**Crystals of two elements screened for a given minimum direct gap**

The task was to find which of 10 crystals of two elements had a minimum direct gap of 4.1 eV, within 0.2 eV. The minimum direct gap was calculated with PBE in VASP 6.6.1 for one candidate at a time. Before these calculations, the structures were relaxed with r2SCAN. Before the search, the mean atomic mass of every candidate was already known. The values are listed here.

| candidate | structure | mean atomic mass (u) |
|---|---|---|
| YN | rock salt | 51.5 |
| SiGe5 | I-4m2 | 65.2 |
| Sn3N4 | Fd-3m | 58.9 |
| GeO2 | rutile | 34.9 |
| LiCl | rock salt | 21.2 |
| SiC | wurtzite | 20.0 |
| SiC | P3m1 | 20.0 |
| TiO2 | P4_2/mnm | 26.6 |
| SiC | zinc blende | 20.0 |
| Si5Ge | Imm2 | 35.5 |

Previous results for crystals of two elements pointed to a smaller minimum direct gap in those with a higher mean atomic mass, and this served as the guide for the search. The search began with SiGe5. Its minimum direct gap was calculated as 0.5 eV. That was too low, so a crystal with a lower mean atomic mass came next: GeO2, whose mean atomic mass was 34.9 u. It gave 1.8 eV. Since the value was too low, the next candidate had a lower mean atomic mass. This was SiC (wurtzite), with a mean atomic mass of 20.0 u, and it gave 4.0 eV. This crystal met the requirement, and no further candidates were checked.